# BaSr2Nb3O9 (P4/mmm): density against biaxial strain in the (110) plane

We search for the biaxial strain in the (110) plane that brings the density of BaSr2Nb3O9 (P4/mmm) to 5.703 g/cm³. The tolerance is 0.008 g/cm³. All runs use PET-OMat-S in UPET 0.3.1. Calculations can be done for 0, +0.8, +1.6 and +2.4 % and for no other setting.

At +0.8 %, the first run yields 5.812 g/cm³. So far the result is too high. Since stretching a crystal usually lowers its density, the next run uses +2.4 %. The result is 5.709 g/cm³. The tolerance is met, so the search ends. It took two runs in total.